### A target elastic constant C33 among crystals of space group I4_1md

This search asks which of 10 crystals of space group I4_1md reaches an elastic constant C33 of 526.62 GPa, within 10.00 GPa. We use SevenNet-l3i5 in SevenNet 0.13.0 and calculate one candidate at a time.

For each candidate, the formation energy is known from previous calculations. These values are collected here.

| candidate | formation energy (eV/atom) |
|---|---|
| AlIrO4 | -1.646 |
| CrFeB2 | -0.479 |
| InIrO4 | -0.983 |
| NbP | -1.008 |
| GaIrO4 | -1.144 |
| TiMoN | -0.923 |
| TiSiO4 | -2.738 |
| LaAlGe | -0.732 |
| SiCO4 | -1.820 |
| LaIrGe | -0.868 |

Our choice was guided by earlier results for crystals of space group I4_1md, which show that those with a higher formation energy mostly have a lower elastic constant C33.

1. We begin the search with LaAlGe and obtain an elastic constant C33 of 131.45 GPa.
2. Since we are below the target, we look for a lower formation energy. For TiSiO4 it is -2.738 eV/atom, and the result is 521.69 GPa.

With this result the crystal meets the requirement, and the search stops.